Search for the shear strain between [001] and [100] that gives Al3AsP2 (Pmm2) a target band gap

At which shear strain between [001] and [100] does Al3AsP2 (Pmm2) have a band gap of 1.984 eV? A deviation of up to 0.004 eV is accepted. The search uses HSE06@PBE calculations run in GPAW 26.7.0. Before these calculations, all structures were relaxed with PBE. No runs can be made at settings other than 0, +1.2, +2.4 and +3.6 %.

The first run is made at 0 %. It gives 1.994 eV. Run 1 used the outermost setting. The value was above the target. Settings past this end do not exist. The search therefore continues inward with +2.4 %. This run gives 1.936 eV.

Between 0 % and +2.4 % the result crosses the target. The run at +1.2 % falls in this interval. It yields 1.984 eV. The target of 1.984 eV is met within the tolerance. The search stops here.

The table that follows records each run of the procedure above in its order of execution.

<table>
<tr><th>strain (%)</th><th>band gap (eV)</th></tr>
<tr><td>0</td><td>1.994</td></tr>
<tr><td>2.4</td><td>1.936</td></tr>
<tr><td>1.2</td><td>1.984</td></tr>
</table>